The question is at which biaxial strain in the (0001) plane the effective hole mass of Ga7InSe7S (P3m1) reaches 0.269 mₑ, within 0.006 mₑ. Calculations with r2SCAN+D3(BJ) in GPAW answer it. No runs can be made at settings other than 0, +1, +2 and +3 %.

The first setting is 0 %. It yields 0.337 mₑ. The first run used a setting at one end of the range. Its result was too high. Only settings on one side now remain. The next run uses +1 %. It gives 0.311 mₑ. The last two results define a straight line. It meets the target near +2.6 %. The next run is at +3 %, the nearest available setting, and gives 0.257 mₑ. One result is above the target and one below, at +1 % and +3 %. The next setting, +2 %, lies between them. It gives 0.285 mₑ. The settings +2 % and +3 % are neighbours in the range. The target of 0.269 mₑ lies between their results. Neither result is within the tolerance. The closer one is +3 %, with 0.257 mₑ. A straight line between the two results reaches the target at about +2.6 %.